The question is at which share of In replaced by Al the lattice parameter a of GaIn4As2P3 (Cm) reaches 7.1235 Å, within 0.0200 Å. I answer it with MACE-MPA-0 calculations in MACE 0.3.16. The available runs cover 0, 25, 50, 75 and 100 %, with nothing in between.

The first run, at 25 %, gives 7.1902 Å. The value is too high. With only one run I cannot tell the direction, so I try 50 % next and get 7.0723 Å. Although 7.1235 Å falls between the results for the neighbouring settings 25 % and 50 %, neither of them comes within the tolerance, so the search ends without a match. Of the two, 50 % comes closest with 7.0723 Å, and interpolating linearly between them puts the target near 39 %.